### Finding a crystal with a wanted shear modulus among crystals that contain silicon

Among 8 crystals that contain silicon, which has a shear modulus of 39.47 GPa? We accept a deviation of 2.00 GPa. The shear modulus comes from optB88-vdW calculations in CP2K, one candidate at a time. We already know the volumes per atom from earlier calculations. They are:

| candidate | structure | volume per atom (Å³) |
|---|---|---|
| SiO2 | CdI2 type | 9.26 |
| Si11Ge | Pmm2 | 20.65 |
| Si2Ge3Sn | Imm2 | 24.47 |
| SiSnC2 | P-4m2 | 13.26 |
| SiGe | R-3m | 22.10 |
| HgSiPN | P3m1 | 17.81 |
| ZrSiTe | P4/nmm | 23.19 |
| RuSi | CsCl type | 12.85 |

Among crystals that contain silicon, those with a larger volume per atom mostly have a lower shear modulus, according to earlier results. The search follows this.

Starting with SiSnC2, we obtain 126.63 GPa.

The value is too high. Next comes ZrSiTe, whose volume per atom is larger, at 23.19 Å³. It gives 38.76 GPa.

So this crystal is the one. The search took two runs.